Among 12 crystals that contain caesium, one with a band gap of 4.968 eV, within 0.200 eV, is sought. Candidates are calculated one at a time with HSE06@PBE in GPAW. All structures used here had previously been relaxed with PBEsol. Each candidate's mean atomic mass, known beforehand, is given below.

| candidate | mean atomic mass (u) |
|---|---|
| CsTlICl (P4mm) | 124.91 |
| CsLi3Br4 (Pm-3m) | 59.17 |
| CsNa3Cl4 (Pm-3m) | 42.96 |
| Cs2Sn2I3Cl3 (P-4m2) | 99.03 |
| CsNaGeCl6 (F-43m) | 49.03 |
| CsRbSn2Pb2O7 (P3) | 75.55 |
| CsNaGeF6 (F-43m) | 38.06 |
| Cs4ZrHfI12 (R-3m) | 129.12 |
| Cs2Tl2I3Cl3 (R3m) | 116.16 |
| CsLiSe (P4/nmm) | 72.94 |
| CsRb7O4 (P-43m) | 66.27 |
| Cs2Ge2Br3Cl3 (Cm) | 75.71 |

Among crystals that contain caesium, a higher mean atomic mass has mostly come with a smaller band gap in earlier results, which guides the selection.

1. The first candidate is CsNaGeF6, with a band gap of 8.210 eV.
2. Since the result is too high, Cs2Sn2I3Cl3 is taken next, with its higher mean atomic mass of 99.03 u. It gives 0.610 eV.
3. Drawn through the last two results, a straight line meets the target at a mean atomic mass of about 64.07 u. Nearest among those left is CsRb7O4, at 66.27 u. It yields 2.942 eV.
4. Since the result is too low, CsNaGeCl6 is taken next, with its lower mean atomic mass of 49.03 u. It gives 2.798 eV.
5. For CsNaGeCl6, the result departs from the target despite the rule of thumb. The mean atomic mass is evidently not the only factor, and the search proceeds. Since the result is too low, CsNa3Cl4 is taken next, with its lower mean atomic mass of 42.96 u. It gives 4.894 eV.

With this value inside the tolerance, the search is complete after five runs.